## Screening crystals that contain lithium for a target density

Which of 11 crystals that contain lithium has a density of 3.166 g/cm³, within 0.200 g/cm³? We calculated the density with PET-OMAD-S in UPET 0.3.1, one candidate at a time. Below, each candidate is listed together with its known mean atomic mass.

\begin{tabular}{lrr}
\hline
candidate & structure & mean atomic mass (u) \\
\hline
Li6WSiSe8 & P-42m & 55.33 \\
Li4NbO4 & I4/m & 20.52 \\
Li4AlAu2Pb & R3m & 81.99 \\
Li2Zn2AlSb & R3m & 48.90 \\
NaLi3Br4 & Pm-3m & 45.43 \\
LiCu2 & CdI2 type & 44.68 \\
LiCu2Si & Heusler & 40.53 \\
LiBeAs & P4/nmm & 30.29 \\
LiRhPb4 & I422 & 156.44 \\
Li2Mg2BiAs & P-4m2 & 57.73 \\
LiHf2BiO6 & P4/mmm & 66.89 \\
\hline
\end{tabular}

For crystals that contain lithium, earlier results indicate that the density is mostly higher where the mean atomic mass is higher. The search made use of this relation.

The first candidate, Li2Mg2BiAs, gives a density of 4.282 g/cm³.

The value lies above the target. The next candidate, LiCu2, has a lower mean atomic mass of 44.68 u and gives 6.277 g/cm³.

The result for LiCu2 runs counter to the rule of thumb, and the mean atomic mass therefore cannot be the only consideration. With the value above the target, the search moved to Li4NbO4, a crystal with a lower mean atomic mass (20.52 u), which gives 3.225 g/cm³.

The result lies within the tolerance, and this crystal is therefore the one sought.